Finding the biaxial strain in the (010) plane that gives CoNi3Si3Ge (Pm) the wanted mean nearest-neighbour distance

We want the biaxial strain in the (010) plane at which CoNi3Si3Ge (Pm) has a mean nearest-neighbour distance of 2.3012 Å, give or take 0.0010 Å. I used MACE-MPA-0 in MACE 0.3.16 to find it. The runs are limited to 0, +1, +2 and +3 %.

At 0 %, the first result is 2.2905 Å. The current value is too low. The relevant fact here is that stretching a crystal usually moves its atoms apart. Following it, the next setting is +2 %. That run gives 2.2981 Å. A straight line through the last two runs reaches the target at about +2.8 %. The nearest available setting is +3 %, which gives 2.3035 Å. So there is no setting that works. 2.3012 Å lies between what +2 % and +3 % give, and they are adjacent. Both results are outside the tolerance. Of the two, +3 % is closer at 2.3035 Å. A straight-line estimate gives about +2.6 % for the target.